Which of 15 crystals of space group P4/nmm has a density of 4.13 g/cm³, within 0.30 g/cm³? We calculate the density with PET-OMAD-S in UPET, one candidate at a time. We already have the mean atomic mass for all the candidates, as listed here.

| candidate | mean atomic mass (u) |
|---|---|
| WS3 | 70 |
| LaAl2Ag | 75 |
| CaSiBN | 23 |
| ZrSeO | 62 |
| MgAlSi | 26 |
| ScInN2 | 47 |
| NaAgTe | 86 |
| HfNbC2 | 74 |
| CsNaS | 63 |
| CsKS | 68 |
| InSb | 118 |
| ZrSiTe | 82 |
| LaCu2Sn2 | 101 |
| CsLiS | 57 |
| TaV | 116 |

A useful pattern from earlier results: among crystals of space group P4/nmm, a higher mean atomic mass mostly comes with a higher density. We will use this as a guide.

To begin, we take CsKS, which gives 3.27 g/cm³.

We are below the target, so we go to HfNbC2, whose mean atomic mass of 74 u is higher. This gives 10.57 g/cm³.

From a linear estimate through the last two points, the target lay near a mean atomic mass of 69 u. The nearest candidate left was WS3, with 70 u. Its result was 4.08 g/cm³.

This is within the tolerance of the target, so this crystal is the one we were looking for.